For LiGaS2 (P-3m1), the question is which biaxial strain in the (0001) plane yields a mean nearest-neighbour distance of 2.522 Å within 0.004 Å. Calculations with PBEsol, carried out in ABINIT, provide the answer. It should be kept in mind that the calculations were restricted to -3, -1.5, 0, +1.5 and +3 %.

The search opens with a run at +3 %, which gives 2.531 Å.

The current value is too high, and the physics offers a clear guide here: stretching a crystal usually moves its atoms apart. Following this, the search turns to 0 %, where the value is 2.493 Å.

With the target between the values at 0 % and +3 %, a run at the intermediate setting +1.5 % follows. It yields 2.511 Å.

It is not possible to reach 2.522 Å within the tolerance with the available settings. The two neighbouring settings +1.5 % and +3 % give results on either side of it, the closer being +3 % at 2.531 Å. Taking a straight line between them, the target would correspond to about +2.3 %.

The following table summarizes each of the runs described above, in order of execution.

```
strain (%)  mean nearest-neighbour distance (Å)
3                                         2.531
0                                         2.493
1.5                                       2.511
```